TaWMoP3 (Amm2): matching a target volume per atom by varying the share of P replaced by As

The question was at which share of P replaced by As the volume per atom of TaWMoP3 (Amm2) reached 14.999 Å³, within 0.080 Å³. We answered it with LDA calculations in VASP 6.6.1. The answer had to come from runs at 0, 33.3, 66.7, 83.3 and 100 %. Those were the only settings allowed.

The search began at 100 %, which gave 16.076 Å³. The first run sat at the edge of the available settings, and its value came out too high. That left one side to search. 66.7 % came next and gave 15.544 Å³. A straight line through the last two runs reached the target at about 33 %. The nearest available setting was 33.3 %. It gave 15.009 Å³. This was within the tolerance. The search stopped.

Here is the full record of runs, from first to last.

| share replaced (%) | volume per atom (Å³) |
|---|---|
| 100 | 16.076 |
| 66.7 | 15.544 |
| 33.3 | 15.009 |